Which strain along [001] under uniaxial stress brings the minimum direct gap of Mg3BN3 (P4/mmm) to 1.57 eV, give or take 0.01 eV? The answer comes from HSE06 calculations in VASP 6.6.1. Results are available for 0, +0.5, +1 and +1.5 %, and nowhere in between.

The first run, at +1 %, gives 1.67 eV. At this point the value is too high. To find out which way to go, a run at 0 % is added, and it gives 1.57 eV. With the target of 1.57 eV met within the tolerance, the search ends.